**Tuning the minimum direct gap of BeSe (zinc blende) by biaxial strain in the (001) plane**

I want to know at what biaxial strain in the (001) plane the minimum direct gap of BeSe (zinc blende) comes to 4.422 eV, within 0.005 eV, and I determine this from AM05 calculations run in ABINIT 10.8.3. The crystal structures were relaxed beforehand with PBEsol. Only the following settings can be run: -2.25, -1.5, -0.75 and 0 %.

A first calculation at 0 % yields 4.383 eV.

I began at one end of the available settings. The value was too low, so the only settings left to try were on one side, and I continued with -1.5 %. It gave 4.457 eV.

From the last two runs, a linear estimate points to about -0.79 %, so I chose -0.75 % as the nearest available setting. It gives 4.421 eV.

That is within tolerance, so I stopped there.